Calculations with PBEsol in Quantum ESPRESSO were run for ZnF2 (rutile) to find the pressure giving a band gap of 3.454 eV, within 0.004 eV. Runs were limited to 0, 4, 8 and 16 GPa, and the answer was sought among these settings only.

A first run was made at 0 GPa. It gave 3.443 eV. The first result, obtained at the end of the available range, was too low. Only one direction was left to search, and 4 GPa was tried next. It gave 3.464 eV. The target of 3.454 eV lay between the results for 0 GPa and 4 GPa, but neither came within the tolerance. The closest was 4 GPa, with 3.464 eV. A straight line between the two results reached the target at about 2.1 GPa.